## Screening crystals that contain niobium for a specified formation energy

Among 12 crystals that contain niobium, one with a formation energy of -3.273 eV/atom, within 0.100 eV/atom, was to be found. Candidates were calculated one at a time with r2SCAN in VASP 6.6.1.

From earlier calculations, the following values of mean nearest-neighbour distance are available for the candidates:

| candidate | structure | mean nearest-neighbour distance (Å) |
|---|---|---|
| Nb2W3 | Fmmm | 2.75 |
| Nb2MoN3 | C2/m | 2.15 |
| La3YTa2Nb2O16 | C2 | 1.97 |
| TaNbW2 | F-43m | 2.79 |
| Hf3Nb2N5 | R-3m | 2.23 |
| NbW2Mo | Pm | 2.76 |
| TiTa2NbSi4 | Pmm2 | 2.61 |
| Ca2NbAlO6 | Fm-3m | 2.05 |
| Ba2HfNbO6 | R-3m | 2.23 |
| NbW6 | C2/m | 2.73 |
| Y2TaNbO8 | C2 | 1.96 |
| Hf2TiNbSe8 | Cmm2 | 2.54 |

The candidates were chosen with the help of earlier results for crystals that contain niobium, in which a larger mean nearest-neighbour distance mostly goes together with a higher formation energy.

1. For NbW6, the first candidate, the formation energy came out as -0.039 eV/atom.
2. To bring the result down, Ca2NbAlO6 was taken next, as its mean nearest-neighbour distance of 2.05 Å is smaller. It gave -3.293 eV/atom.

The tolerance is met, so this is the crystal that was being looked for.